A hunt through crystals that contain phosphorus for a target band gap

Here the goal is a band gap of 1.35 eV, to within 0.05 eV, and the candidates are 8 crystals that contain phosphorus. Using PBE+D3(BJ) in GPAW 26.7.0, we calculate them one at a time. The structures themselves were not relaxed in these calculations. That step had been done earlier with PBEsol. Each candidate's mean atomic mass is known in advance, as the table shows:

<table>
<tr><th>candidate</th><th>structure</th><th>mean atomic mass (u)</th></tr>
<tr><td>Zn3Cu3P4</td><td>P-43m</td><td>51</td></tr>
<tr><td>Li4Zn4As3P</td><td>P-43m</td><td>45</td></tr>
<tr><td>AlP</td><td>zinc blende</td><td>29</td></tr>
<tr><td>CdSnP2</td><td>R3m</td><td>73</td></tr>
<tr><td>In4AsP3</td><td>P-43m</td><td>78</td></tr>
<tr><td>CdSnBiP</td><td>R3m</td><td>118</td></tr>
<tr><td>GaIn4Sb2P3</td><td>Cm</td><td>87</td></tr>
<tr><td>Ga2InAs2P</td><td>I-4m2</td><td>73</td></tr>
</table>

Previous results give us a rule of thumb for crystals that contain phosphorus. When their mean atomic mass is higher, their band gap is mostly smaller, and this guides the choice. First up is Zn3Cu3P4, and its band gap is 0.00 eV. Since the value falls short, we look for a lower mean atomic mass and choose AlP, with 29 u. Its result is 1.59 eV. The value lies above the target. A crystal with a higher mean atomic mass should help, so Li4Zn4As3P (45 u) is next, giving 1.01 eV. After three runs, the search comes up empty. Going by the results so far and the rule that guided the search, the crystal we want should have a mean atomic mass between 29 u and 45 u, yet none of the remaining candidates falls in that window. The closest result was that of AlP, at 1.59 eV.